The aim is to find the strain along [0001] under uniaxial stress at which Al2GaInO6 (R3) has a volume per atom of 10.18 Å³, to within 0.01 Å³. Calculations were carried out with PBE in VASP 6.6.1. Only the following settings can be computed: -1.6, -0.8, 0, +0.8 and +1.6 %.

Starting at 0 %, the calculation returns 10.13 Å³. The result up to this point is too low. Given that stretching a crystal usually gives it more volume, the setting +1.6 % is taken next, and it gives 10.23 Å³. Fitting a straight line to the two most recent points suggests about +0.80 %. The closest setting that can be used is +0.8 %, where the result is 10.18 Å³. This value meets the target within the tolerance, and the search is therefore complete.